We seek the share of Se replaced by S at which WMoSe4 (single layer) attains a lattice parameter a of 3.253 Å to within 0.006 Å, determining it through MACE-MPA-0 calculations in MACE. Only the settings 0, 25, 50, 75 and 100 % are accessible to the calculations, which restricts the comparison to these points.

The opening run is made at 75 % and returns 3.224 Å. The first value undershoots, and to learn which way to proceed a run at 50 % is added, which gives 3.255 Å. As this result falls within the tolerance around the target of 3.253 Å, the search stopped at this point. Between the calculated settings, exactly 3.253 Å would correspond to roughly 51.6 %.